# A crystal with the wanted bulk modulus, picked from crystals that contain tin

Looking for a bulk modulus of 109 GPa within 3 GPa among 13 crystals that contain tin, calculating one candidate at a time with PET-OMAD-S in UPET 0.3.1.

From earlier calculations we already know the volume per atom for every candidate. Here they are:

| candidate | structure | volume per atom (Å³) |
|---|---|---|
| SnPb6Te6Se | R3m | 32.4 |
| SiGe4Sn | C2 | 21.4 |
| Sn3N4 | P6_3 | 16.6 |
| SiSn | Pmma | 26.6 |
| SiGeSnN4 | Cm | 10.4 |
| Si5Ge4Sn3 | P3m1 | 24.2 |
| YAgSn | P-62m | 22.7 |
| GeSn2Se2S | P3m1 | 23.9 |
| Si7Sn | R3m | 21.6 |
| TaGeSnC | P3m1 | 18.0 |
| PdPtSnBi | P3m1 | 21.1 |
| CuPtSn2 | P-3m1 | 19.2 |
| Si3GeSnPb3 | Cm | 29.2 |

Earlier work on crystals that contain tin suggests a rule of thumb: where the volume per atom is larger, the bulk modulus is mostly lower. We follow it here.

1. CuPtSn2 goes first and gives 103 GPa.
2. Too low, so we chose TaGeSnC, with a smaller volume per atom of 18.0 Å³. It gives 107 GPa.

This one fits 109 GPa within the tolerance, so the search ends here after two runs.